## Matching a set band gap within crystals that contain aluminium

We look among 12 crystals that contain aluminium for one whose band gap is 1.44 eV, to within 0.08 eV. Each candidate is calculated separately with LDA in Quantum ESPRESSO. Before these calculations, the structures had been relaxed with PBEsol. The mean atomic mass of every candidate is already known:

```
candidate           mean atomic mass (u)
AlInSbP (R3m)                       73.6
AlGaIn2O6 (Cm)                      42.2
Li2AlGaO4 (C2/m)                    21.8
AlGa2In3As6 (P31m)                  80.0
AlInO3 (Cm)                         38.0
Cr2AlGaO6 (R3)                      29.7
AlGa2As2P (P3m1)                    57.9
Al2GaP3 (P3m1)                      36.1
Al3InN4 (Pm-3m)                     31.5
AlGa2P3 (Imm2)                      43.2
GaAl3N4 (Pm-3m)                     25.8
YAlGaN3 (P3m1)                      37.9
```

Among crystals that contain aluminium, a higher mean atomic mass has mostly gone with a smaller band gap in earlier results, so the search uses that. AlGa2As2P first. Its band gap is 0.82 eV. The value falls short. A lower mean atomic mass should help, so AlGa2P3, at 43.2 u. It gives 1.47 eV. This crystal meets the condition, and the search ends here.